Our question is which of 10 crystals that contain silver has a formation energy equal to -0.6902 eV/atom, within a tolerance of 0.0400 eV/atom. We answer it by calculating one candidate at a time, with r2SCAN in VASP. The following table gives the mean nearest-neighbour distance for every candidate. These values were obtained in earlier calculations.

```
candidate             mean nearest-neighbour distance (Å)
Ni2AgGe (Heusler)                                  2.5598
Ag3SbO4 (P-43n)                                    2.0755
Ag2WO4 (spinel)                                    1.9909
AgW3 (Fm-3m)                                       2.7633
Ag2GePbTe4 (Ama2)                                  2.7027
Ag3SbO4 (R3c)                                      2.0515
InAgSn (R3m)                                       2.9520
GaAgSeS (I2_12_12_1)                               2.3889
CoAg2Sn (Heusler)                                  2.8032
AgInTe2 (I-42d)                                    2.8006
```

Among crystals that contain silver, a larger mean nearest-neighbour distance has mostly gone together with a higher formation energy in earlier results. This helps us decide which candidate to try next.

A first calculation is made for InAgSn. The result is 0.1316 eV/atom. This is too high, so we next choose a crystal with a smaller mean nearest-neighbour distance: Ni2AgGe, whose mean nearest-neighbour distance is 2.5598 Å. It gives 0.0425 eV/atom. Because this is too high, the next run is for Ag3SbO4 (P-43n), a crystal with a smaller mean nearest-neighbour distance (2.0755 Å). It yields -0.6764 eV/atom. Its value matches the target of -0.6902 eV/atom within the tolerance, so this crystal is the one we sought.